At which pressure the shortest interatomic distance of ZnCo3C (Pm-3m) reaches 1.835 Å, within 0.001 Å, is determined below by a series of PBEsol calculations in the unnamed code. The available runs are restricted to the settings -1, 0, 0.3, 0.7, 1.5, 3, 5, 7.5 and 10 GPa.

The initial run is made at -1 GPa and gives 1.844 Å.
As the current value is too high and pressure usually brings the atoms closer together, the search moves to 0.7 GPa. The result there is 1.840 Å.
Drawing a straight line through the two most recent results gives about 2.83 GPa for the target. The run at 3 GPa, the nearest available setting, gives 1.835 Å.
This meets the target within the tolerance, and the search is concluded.

Listed in chronological order, the runs were as follows.

\begin{tabular}{lr}
\hline
pressure (GPa) & shortest distance (Å) \\
\hline
-1 & 1.844 \\
0.7 & 1.840 \\
3 & 1.835 \\
\hline
\end{tabular}